Using SevenNet-0 in SevenNet, we searched for the biaxial strain in the (0001) plane giving a density of 5.829 g/cm³ for Li2TaNbO6 (R3), to within 0.020 g/cm³. Runs were possible only at -2, -1, 0, +1 and +2 %.

At 0 %, the first result was 5.798 g/cm³. The result so far was too low. It is known that stretching a crystal usually lowers its density, so -1 % was chosen next and gave 5.876 g/cm³. No available setting reached the target of 5.829 g/cm³ within the tolerance. It lay between the results for the neighbouring settings -1 % and 0 %, of which 0 % was closer at 5.798 g/cm³. Drawing a straight line between the two gave about -0.4 %.